We seek the share of Ni replaced by Rh for which the density of states near the Fermi level of AlNi2Cu (Pmm2) equals 0.85 states/eV per atom within 0.01 states/eV per atom. The calculations are done with PBEsol using SIESTA. The set of possible settings was limited to 0, 25, 50, 75 and 100 %.

At 75 %, the calculation yields 0.82 states/eV per atom. The value falls short of the target. A second run at 25 % is needed to find the direction. It yields 0.71 states/eV per atom.

The last two runs suggest, on a straight line, a setting of about 89 %. The closest available choice is 100 %, which gives 0.86 states/eV per atom. The result is within the tolerance. No further runs are needed.